Tuning the density of Mg2PBr (P-6m2) by share of P replaced by As

The search concerns Mg2PBr (P-6m2) and asks which share of P replaced by As brings its density to 3.169 g/cm³, within 0.030 g/cm³. The answer is obtained from AM05 calculations in SIESTA. Calculations are available only at 0, 33.3, 66.7 and 100 %.

Starting at 0 %, the calculation gives 2.647 g/cm³. A value that is too low at the very edge of the range leaves only one direction open. Accordingly, 33.3 % is tried next, with a result of 2.834 g/cm³.

A straight line through the last two runs reaches the target at about 93 %. The nearest available setting lies at 100 %, where the result is 3.188 g/cm³. This satisfies the tolerance. The search therefore ends, having required three runs in total.